At which biaxial strain in the (001) plane does the density of ZnHg2Pd (Pmm2) come to 13.50 g/cm³, to within 0.02 g/cm³? Calculations with PBEsol in GPAW 26.7.0 are used to find out. Calculations are available only at the following settings: -3, -1.5, 0, +1.5 and +3 %.

The first run, at −3 %, gives 13.83 g/cm³. The last value is too high. Because stretching a crystal usually lowers its density, the search moves to 0 %. The result there is 13.60 g/cm³. A straight line through the last two runs reaches the target at about +1.3 %. The nearest available setting is +1.5 %, which gives 13.57 g/cm³. The target has not yet been reached in this direction, and +3 % is tried next. The result is 13.50 g/cm³. The result is within the tolerance, so no further runs are needed. Total: four runs.